At what biaxial strain in the (001) plane does the mean nearest-neighbour distance of GaCuSe2 (I-42d) come to 2.4015 Å, within 0.0010 Å? Calculations with PBEsol in GPAW 26.7.0 provide the answer. Only a fixed set of settings could be run, namely -1.2, 0, +1.2 and +2.4 %.

I began at +2.4 %, which gave 2.4199 Å. The last result was too high, and because stretching a crystal usually moves its atoms apart, the following run used 0 %. It returned 2.4022 Å. With this value inside the tolerance, I ended the search, having made two runs.